Task: find the pressure at which Zr2Fe2AsI (R3m) has a band gap of 0.70 eV ± 0.02 eV, using PBEsol in VASP. All crystal structures had been relaxed with PBE before these calculations. The available settings are 0, 2.5, 5 and 10 GPa, and no others.

The first run, at 0 GPa, gives 0.50 eV. An extreme setting was tried first. Its result falls short of the target, which leaves settings on one side only. Next: 5 GPa, with 0.75 eV. The next run, at 2.5 GPa, lies inside the bracket formed by 0 GPa and 5 GPa, which contains the target. It gives 0.63 eV. The search ends without a match. 2.5 GPa and 5 GPa are adjacent settings whose results bracket 0.70 eV, but neither is within the tolerance. Closest: 5 GPa, giving 0.75 eV. A straight line between the two reaches the target near 4.0 GPa.

Table of the runs described above, in the order made:

```
pressure (GPa)	band gap (eV)
0	0.50
5	0.75
2.5	0.63
```